For Li12Au4SO11 (Amm2), the strain along [010] under uniaxial stress is varied until the minimum direct gap comes to 3.776 eV within 0.006 eV. Method: PBE0@PBE, program: GPAW. Prior to these calculations, all structures had been relaxed with PBEsol. Calculations can be carried out at -0.75, 0, +0.75 and +1.5 % and at no other settings.

The search begins at 0 %, which gives 3.734 eV.

Too low, but one run does not show which way to go. At -0.75 %, 3.776 eV is obtained. The result lies within the tolerance of the target, so the search was ended after two runs.